Among 11 crystals of three elements, we look for a band gap of 0.45 eV within 0.08 eV. Candidates are run one after another with r2SCAN in GPAW. For each candidate, the formation energy from earlier calculations is as follows.

\begin{tabular}{lr}
\hline
candidate & formation energy (eV/atom) \\
\hline
ZrNbPt2 (Amm2) & -0.8188 \\
HfVN2 (R-3m) & -1.4697 \\
Ga2BiAs (P-4m2) & -0.1832 \\
Li2PtCl6 (Fm-3m) & -1.1036 \\
GaInAs2 (Aem2) & -0.4156 \\
Cd4Te3Se (Cm) & -0.5982 \\
SrCd2As2 (P-3m1) & -0.7833 \\
TaNbO5 (Cmcm) & -2.8334 \\
Si3CO8 (Fmm2) & -2.3109 \\
Hf3NiSi4 (Pm) & -0.5663 \\
LiBiTe2 (I4\_1/amd) & -0.5607 \\
\hline
\end{tabular}

For crystals of three elements, earlier results mostly pair a higher formation energy with a smaller band gap. Candidates are picked with this in mind.

For Cd4Te3Se, the first candidate, the result is 0.92 eV.

Too high. Moving to a higher formation energy, we try GaInAs2 (-0.4156 eV/atom) and get 0.42 eV.

That matches the target of 0.45 eV, and the search among crystals stops here.